The question addressed here is at which biaxial strain in the (110) plane the mean nearest-neighbour distance of YNi2B2C (I4/mmm) comes to 1.8679 Å within 0.0020 Å. Calculations with PBE in CP2K provide the answer. Calculations are available only at the settings -1.5, 0, +1.5 and +3 %.

The search begins at 0 %, where the result is 1.8602 Å.

The value obtained so far is too low. Since stretching a crystal usually moves its atoms apart, the next run uses +3 %, which gives 1.8762 Å.

The last two runs, joined by a straight line, point to roughly +1.4 %. At +1.5 %, the closest setting that can be used, the result is 1.8673 Å.

With the result inside the tolerance, the search is complete after three runs.